# Locating a crystal with a chosen effective electron mass among crystals that contain tin

We searched 12 crystals that contain tin for an effective electron mass of 0.339 mₑ (within 0.030 mₑ). The effective electron mass of each candidate was computed in turn with PBEsol in the unnamed code. The following table collects the band gap for each candidate, as obtained in earlier calculations.

```
candidate             band gap (eV)
ZrHfGeSnO8 (I-4)               3.44
KScSn2O6 (P4/mmm)              1.52
Ge3Sn3N8 (C2)                  0.56
Si2GeSnO8 (Pm)                 2.30
MoSnO5 (Pmc2_1)                1.24
Hf2SiSnO8 (Cmm2)               2.89
Ge2SnN4 (Cc)                   0.85
Ge2SnN4 (R3m)                  0.99
BaCaSn2O6 (Pm)                 1.14
ZrSn2Pb3O9 (P4mm)              1.87
ZrHf2SnPb4O12 (Amm2)           2.23
Zr2AuRhSn2 (R3m)               0.93
```

Among crystals that contain tin, a larger band gap has mostly gone together with a larger effective electron mass in earlier results. This trend guides which candidate we try next.

First in line is Ge3Sn3N8. Its effective electron mass is 0.122 mₑ.

The result falls short of the target, which points to a larger band gap. We therefore take Ge2SnN4 (R3m) (0.99 eV) and obtain 0.146 mₑ.

Since the value is too low, the next candidate should have a larger band gap. We chose KScSn2O6, with 1.52 eV, and found 0.235 mₑ.

Drawing a straight line through the last two points, we expect the target at a band gap of roughly 2.14 eV. ZrHf2SnPb4O12, at 2.23 eV, is the nearest of those remaining and gives 0.319 mₑ.

This meets the target of 0.339 mₑ within the tolerance, so the search ends with this crystal.